# A search among films that contain indium for a chosen band gap

My question here is which of 12 films that contain indium reaches a band gap of 1.4 eV, with a tolerance of 0.1 eV. I answered it by calculating candidates one after another with PBE in GPAW 26.7.0. Earlier calculations provide the mean nearest-neighbour distance of every candidate, and I collect them here.

<table>
<tr><th>candidate</th><th>crystal structure</th><th>film</th><th>mean nearest-neighbour distance (Å)</th></tr>
<tr><td>AlInO3(11-20)</td><td>R3c</td><td>7.8 Å</td><td>1.92</td></tr>
<tr><td>Al2InP2N(11-20)</td><td>P3m1</td><td>3.7 Å</td><td>2.13</td></tr>
<tr><td>Al2In(10-10)</td><td>CdI2 type</td><td>8.0 Å</td><td>2.80</td></tr>
<tr><td>In2Ag(0001)</td><td>–</td><td>7 Å, In at the surface</td><td>2.91</td></tr>
<tr><td>In2AsN(100)</td><td>Pmn2_1</td><td>3.9 Å</td><td>2.20</td></tr>
<tr><td>In2PN(11-20)</td><td>P3m1</td><td>5.8 Å</td><td>2.23</td></tr>
<tr><td>ScInS3(10-10)</td><td>P6_3/mmc</td><td>7.2 Å</td><td>2.49</td></tr>
<tr><td>AlIn2As2P(11-20)</td><td>P3m1</td><td>8.4 Å</td><td>2.51</td></tr>
<tr><td>InTe(10-10)</td><td>NiAs type</td><td>15.0 Å</td><td>3.09</td></tr>
<tr><td>AlIn2Sb3(100)</td><td>I-4m2</td><td>9.2 Å</td><td>2.77</td></tr>
<tr><td>GaInS3(11-20)</td><td>R3c</td><td>12.9 Å</td><td>2.33</td></tr>
<tr><td>InAgSe2(110)</td><td>I-42d</td><td>10.9 Å</td><td>2.60</td></tr>
</table>

In earlier results for films that contain indium, the mean nearest-neighbour distance and the band gap have mostly moved in opposite directions, a larger mean nearest-neighbour distance going with a smaller band gap. I follow this trend in picking the next candidate. For Al2InP2N(11-20), the first candidate, I obtain 2.1 eV. Since the value exceeds the target, the next candidate should have a larger mean nearest-neighbour distance. I chose ScInS3(10-10) (2.49 Å) and obtained 1.1 eV. A straight line through the last two results puts the target at a mean nearest-neighbour distance of about 2.38 Å. Of the remaining candidates, GaInS3(11-20) comes nearest, at 2.33 Å, and it gives 1.4 eV. That matches the target of 1.4 eV, and the search among the crystals is complete.